Which of 10 crystals that contain oxygen has a band gap of 3.320 eV, within 0.200 eV? We calculate the band gap with r2SCAN in VASP 6.6.1, one candidate at a time.

The next table collects the formation energy for each candidate, as found in earlier calculations.

\begin{tabular}{lrr}
\hline
candidate & structure & formation energy (eV/atom) \\
\hline
CaMoSnO6 & P312 & -2.33 \\
MnPbO2 & Cmcm & -1.42 \\
HfTiSi2O8 & P3 & -3.21 \\
HfGeO3 & R3m & -2.74 \\
MgTi2ZnO6 & R3 & -2.99 \\
ZrHf2GeO8 & C2/m & -3.30 \\
Os2Bi2O7 & Fd-3m & -1.14 \\
MgCdO2 & P4/mmm & -1.99 \\
LiAgO & P4/mmm & -1.03 \\
CrWO6 & P4/mmm & -1.68 \\
\hline
\end{tabular}

For crystals that contain oxygen, earlier results link a higher formation energy to a smaller band gap in most cases. We let this steer the search.

First we calculate HfTiSi2O8, which gives a band gap of 4.700 eV. Too high. A higher formation energy should help, so we try HfGeO3 (-2.74 eV/atom) and get 4.034 eV. A straight line through the last two results puts the target at a formation energy of about -2.24 eV/atom. Of the candidates left, CaMoSnO6 comes nearest (-2.33 eV/atom), and it gives 2.378 eV. The three runs do not produce a match. We expect the wanted crystal to have a formation energy between -2.74 eV/atom and -2.33 eV/atom, based on the results so far and the guiding rule, yet no untried candidate falls between these values. The closest result remains 4.034 eV, for HfGeO3.